Solution: choosing the strain along [0001] under uniaxial stress that gives Hf3N2 (R-3m) its wanted density

Sought is the strain along [0001] under uniaxial stress that brings the density of Hf3N2 (R-3m) to 13.32 g/cm³, to within 0.01 g/cm³, as calculated with PBE in Quantum ESPRESSO. At settings other than -2, -1, 0, +1 and +2 %, no runs are possible.

The first run, at 0 %, gives 13.35 g/cm³. The value so far is too high. Since stretching a crystal usually lowers its density, the next setting is +1 %, which gives 13.28 g/cm³. Between the neighbouring settings 0 % and +1 % the result passes the target of 13.32 g/cm³, yet both miss the tolerance. So the search ends without a match. 0 % comes closest with 13.35 g/cm³, and a straight line between the two points gives about +0.4 % for the target.